The volume per atom of AlGa2As2N (I-4m2) as a function of biaxial strain in the (001) plane: locating a target value

At what biaxial strain in the (001) plane does the volume per atom of AlGa2As2N (I-4m2) reach 17.76 Å³, to within 0.02 Å³? We answer this with PET-OMAD-S+D3(BJ) calculations in UPET 0.3.1. Calculations are available only at -1, 0, +1 and +2 %, so the answer has to be one of these settings.

Starting at 0 %, we find 17.90 Å³. Because stretching a crystal usually gives it more volume and the current value is too high, the search moves to -1 %. The result there is 17.75 Å³. This is within the tolerance, so the search ends here. If we interpolate between the runs, we find that precisely 17.76 Å³ corresponds to about -0.93 %.